At what strain along [001] under uniaxial stress does the mean nearest-neighbour distance of Na2O (antifluorite) reach 2.394 Å, to within 0.001 Å? We answer this with calculations using PBEsol in VASP. The set of available settings is limited to -3, -2, -1 and 0 %.

A first run at −3 % yields 2.378 Å. The current value is too low, and stretching a crystal usually moves its atoms apart. This points towards −1 %, where the result is 2.389 Å.

From a straight line through the two most recent points, the target lies near −0.1 %. At 0 %, the nearest available setting, the result is 2.394 Å. This is within the tolerance, so the search stops here.